The aim here is to find the pressure at which Ca3TiAs2C (P-6m2) has a density of 3.458 g/cm³, give or take 0.010 g/cm³. Each run uses SevenNet-l3i5 in SevenNet. The available settings are limited to 0, 1, 2 and 4 GPa.

The first run, at 0 GPa, gives 3.430 g/cm³.

The current value is too low. It is known that pressure raises the density, so 1 GPa is the sensible next setting. It gives 3.482 g/cm³. The search ends without a match. The target of 3.458 g/cm³ falls between the results for the neighbouring settings 0 GPa and 1 GPa, and both miss the tolerance. 1 GPa comes closest with 3.482 g/cm³. Interpolating linearly puts the target at roughly 0.5 GPa.